Question: at which biaxial strain in the (0001) plane does the in-plane stress of LaZrBr2 (R3m) reach -0.363 GPa, within 0.080 GPa? Calculations with LDA in CP2K answer it. Runs are possible only at the following settings: -1, -0.5, +0.5 and +1 %.

First run: +1 %, giving 0.770 GPa. -0.5 % is chosen next, because the value is too high and more stretching needs more tensile stress. It gives -0.396 GPa.

This matches the target of -0.363 GPa within the tolerance, so the search ends after two runs. By interpolation, the setting for exactly -0.363 GPa is about -0.458 %.